Screening single layers that contain oxygen by electron affinity

Calculations with HSE06@PBE in GPAW 26.7.0 are run on one candidate at a time to find which of 13 single layers that contain oxygen has an electron affinity of 4.51 eV, within 0.20 eV. The calculations start from crystal structures that had previously been relaxed with PBE+D3(BJ). For each candidate, the band gap is already available from earlier calculations and is collected in the table that follows.

```
candidate  band gap (eV)
TeO2                3.65
AgNO2               2.83
AgSO3F              4.08
AlHO2               5.89
MgZnH4O4            4.36
Nb2O5               4.82
WMoO4               1.94
ZrMo2O8             5.11
LaIO                5.34
BiClO               3.78
HfO2                6.72
ZrP2H2O6            6.42
YIO                 4.68
```

Earlier results for single layers that contain oxygen show that those with a larger band gap mostly have a smaller electron affinity, and this guided the choice of candidates. Calculating LaIO first yields an electron affinity of 1.84 eV. Since the value lies below the target, the search moves to a smaller band gap and takes AgNO2 (2.83 eV), which yields 4.61 eV. That result matches the target of 4.51 eV, so this crystal is the one that was sought.